Problem: find the biaxial strain in the (0001) plane for which the in-plane stress of CdCN2 (R-3m) is -0.69 GPa, within 0.10 GPa. Method: calculations with rev-vdW-DF2, carried out in CP2K. Runs are possible at -1, -0.5, +0.5 and +1 % and at no other setting.

A first run is made at -1 %, and it gives -1.28 GPa.

It is known that more stretching needs more tensile stress. Since the value so far is too low, this points the search toward -0.5 %, and that setting gives -0.63 GPa.

That result is close enough to -0.69 GPa, and the search stops after two runs.